The target is a lattice parameter a of 3.6694 Å for Fe6PdPt (P4/mmm), within 0.0020 Å, and the setting to find is the share of Fe replaced by Ru. The runs used PBEsol in VASP. Runs are possible only at 0, 4.17, 8.33 and 16.67 %.

The first setting is 16.67 %. The result is 3.7174 Å. With the first run at the limit of the range giving a value that was too high, every remaining setting lies on one side of it. Next in line was 8.33 %, which gave 3.7003 Å. Since the last step helped but not enough, the next setting is 4.17 %, which gives 3.6879 Å. Right direction, too short a step. Going further, to 0 %, gives 3.6698 Å. That is within the tolerance of the target, so the search ends here.